## A screen of films with (100) faces that contain silicon by work function

The target is a work function of 3.742 eV, within 0.050 eV. There are 12 films with (100) faces that contain silicon to choose from. Candidates are calculated one by one, using PBEsol in VASP.

Each candidate's mean nearest-neighbour distance comes from an earlier calculation. The table gathers these values.

| candidate | crystal structure | film | mean nearest-neighbour distance (Å) |
|---|---|---|---|
| ZrCuSi2(100) | P4/nmm | 3.7 Å | 2.364 |
| MoSiO4(100) | Cmmm | 9.5 Å | 1.819 |
| Si9C(100) | Imm2 | 5.5 Å | 2.123 |
| AlNi4Si3(100) | – | 10 Å, Al at the surface | 2.278 |
| Pd2SiGe(100) | P2_1 | 9.8 Å | 2.465 |
| NiRuSi2(100) | P2_1 | 4.6 Å | 2.312 |
| ZrCuSiP(100) | P4/nmm | 7.1 Å | 2.412 |
| BaMgSi(100) | P4/nmm | 9.2 Å | 2.901 |
| WMoSi4(100) | Cmmm | 9.0 Å | 2.529 |
| ZrTiSi2(100) | Pmn2_1 | 5.6 Å | 2.485 |
| BaPtSi3(100) | I4mm | 4.4 Å | 2.601 |
| CoPtSiGe(100) | P2_1 | 14.3 Å | 2.354 |

Among films with (100) faces that contain silicon, a larger mean nearest-neighbour distance mostly goes with a smaller work function. Earlier results show this. We use it to pick the next candidate.

MoSiO4(100) is calculated first. The result is 5.948 eV. That is too high. So the next crystal should have a larger mean nearest-neighbour distance. The choice is WMoSi4(100), with a mean nearest-neighbour distance of 2.529 Å. It gives 4.369 eV. A linear estimate points to a mean nearest-neighbour distance of roughly 2.811 Å. Of the remaining crystals, BaMgSi(100) is closest, with 2.901 Å. The calculation gives 2.552 eV. A linear estimate from the last two results gives a mean nearest-neighbour distance of about 2.657 Å. BaPtSi3(100) is nearest among those left. Its mean nearest-neighbour distance is 2.601 Å, and it gives 3.564 eV. Consider where the search now stands. Judging by the results and the search rule, the wanted mean nearest-neighbour distance lies between 2.529 Å and 2.601 Å. Every candidate still untried falls outside this interval. The best result so far is that of BaPtSi3(100). It reached 3.564 eV. The search therefore closes without a match.